To establish the thickness of a film with (100) faces at which the minimum direct gap of GeO2 (rutile) equaled 2.140 eV to within 0.020 eV, a series of PBE+D3(BJ) calculations was run in VASP 6.6.1. Structural relaxation had been performed beforehand with PBEsol. Only the settings 6.6, 8.9, 11.1 and 13.3 Å were available for the calculations.

A first calculation was performed at 8.9 Å and yielded 2.270 eV. The first value was too high. To find the direction of change, a run at 6.6 Å was added, yielding 2.482 eV.

The previous step moved away from the target. A run on the opposite side, at 11.1 Å, yielded 2.135 eV. The target of 2.140 eV was thus met within the tolerance, and no further runs were made.